**Picking out one of the crystals of space group Pm that contain nitrogen by its effective hole mass**

The task here is to pick out, from 11 crystals of space group Pm that contain nitrogen, one with an effective hole mass of 0.452 mₑ to within 0.040 mₑ. The effective hole mass is calculated one crystal after another, using PBEsol in Quantum ESPRESSO.

Earlier calculations give the minimum direct gap of every candidate, listed below.

| candidate | minimum direct gap (eV) |
|---|---|
| ScGaIn2N4 | 0.953 |
| ScAlIn2N4 | 0.973 |
| ScAlGa2N4 | 2.783 |
| YSc2AlN4 | 2.013 |
| YAl2Ga4InN8 | 1.462 |
| La8Se3S3N4 | 1.476 |
| AlGaB4N6 | 2.753 |
| Mg3Zn3W2N8 | 3.157 |
| ScAl3B4N8 | 2.268 |
| YAl4Ga3N8 | 2.579 |
| AlGa2BN4 | 2.903 |

Past results on crystals of space group Pm that contain nitrogen point one way. A larger minimum direct gap usually comes with a larger effective hole mass, and that helps decide what to try. I started with ScAlGa2N4, which gives an effective hole mass of 1.374 mₑ. That's too high, so next is a crystal with a smaller minimum direct gap: La8Se3S3N4, at 1.476 eV. It gives 1.052 mₑ. Too high. Going to a smaller minimum direct gap, I picked ScGaIn2N4 (0.953 eV), which gives 0.393 mₑ. The last two results, joined by a straight line, point to a minimum direct gap of about 1.000 eV. Among the candidates left, ScAlIn2N4 is nearest, with 0.973 eV, and gives 0.475 mₑ. This crystal fits the target of 0.452 mₑ. The search ends here.